Using VASP with AM05, the search determines the biaxial strain in the (001) plane at which the volume per atom of GaBP2 (P-4m2) equals 15.9 Å³, within a tolerance of 0.1 Å³. Calculations are limited to a fixed set of settings, namely 0, +1, +2 and +3 %.

The initial run is made at +3 % and returns 16.1 Å³. The value obtained so far is too high. Because stretching a crystal usually gives it more volume, the search moves to +1 %, which gives 15.7 Å³. Drawing a straight line through the two most recent results puts the target near +2.0 %, so the next run uses the closest available setting, +2 %, and obtains 15.9 Å³. The value is close enough to the target, and the workflow ends the search at this point.